Here is the search for a bulk modulus of 69 GPa, within 7 GPa, among 11 crystals of space group Imm2. The bulk modulus was calculated for one candidate at a time, with PBEsol in GPAW.

Earlier calculations already give us the volume per atom for every candidate, listed here:

```
candidate  volume per atom (Å³)
Si5Sn                     22.10
In5SbAs4                  29.22
TaMoC2                    10.73
Al3SbAsP                  23.98
Si2Ge3Sn                  23.50
SiGe2SnO8                  9.74
Al3AsP2                   21.30
AlB2As3                   16.40
ZnCdHgSe3                 26.33
Zn2BeS3                   17.44
Al2GaSb3                  28.93
```

For crystals of space group Imm2, previous results suggest that where the volume per atom is larger, the bulk modulus is mostly lower. I let that guide the search.

First up was Zn2BeS3, at 84 GPa.

With the result too high, I turned to Al3AsP2, which has a larger volume per atom (21.30 Å³), and obtained 82 GPa.

Too high, so I moved to a crystal with a larger volume per atom, namely Si5Sn (22.10 Å³), which gave 82 GPa.

Since the result is above the target, I picked Si2Ge3Sn, whose volume per atom is larger, at 23.50 Å³. It came out at 71 GPa.

This crystal fits the target, so no further candidates needed checking.